Finding the biaxial strain in the (100) plane that gives SnPbTe2 (P4/nmm) a desired density

We want to find the biaxial strain in the (100) plane at which SnPbTe2 (P4/nmm) has a density of 7.168 g/cm³, to within 0.010 g/cm³, using PBEsol calculations in VASP 6.6.1. Calculations are available only at the following settings: 0, +1, +2 and +3 %.

At 0 %, the first run gives 7.463 g/cm³. The value so far is too high. Since stretching a crystal usually lowers its density, the next setting to try is +1 %, which gives 7.362 g/cm³. A linear estimate from the last two points puts the target near +2.9 %, so we run at +3 %, the closest setting, and obtain 7.166 g/cm³. Since this agrees with 7.168 g/cm³ within the tolerance, the search is complete after three runs.